# Finding the pressure that gives BaHf2PbO6 (P4/mmm) the wanted volume per atom

Here we search for the pressure at which the volume per atom of BaHf2PbO6 (P4/mmm) equals 13.970 Å³ to within 0.030 Å³, using PBEsol in the unnamed code. The workflow supports runs at 0, 2.5, 5 and 7.5 GPa and at no other settings.

To begin with, we calculate at 0 GPa and get 14.174 Å³. So far the result is too high. We know that pressure lowers the volume per atom, and that points the search toward 5 GPa. The run with 5 GPa gave 13.792 Å³.

Drawing a straight line through the last two results puts the target at about 2.7 GPa. We run at 2.5 GPa, the closest setting available, and get 13.976 Å³. With that, the result is within the tolerance and the search is done.

Here is a summary of all the runs above, listed in the order we ran them.

```
pressure (GPa)  volume per atom (Å³)
0                             14.174
5                             13.792
2.5                           13.976
```